**Finding the share of Ni replaced by Pt that gives AlNi (CsCl type) a chosen mean nearest-neighbour distance**

This section finds the share of Ni replaced by Pt at which the mean nearest-neighbour distance of AlNi (CsCl type) comes to 2.598 Å, within 0.009 Å, using calculations with LDA in GPAW 26.7.0. Calculations are available only at 0, 25, 50, 75 and 100 %.

The calculation at 100 %, the first in the series, gives 2.634 Å. The search began at the end of the range of settings, where the result came out too high. This leaves settings on one side only. With 75 % the calculation gives 2.598 Å. This meets the target of 2.598 Å within the tolerance, which ends the search.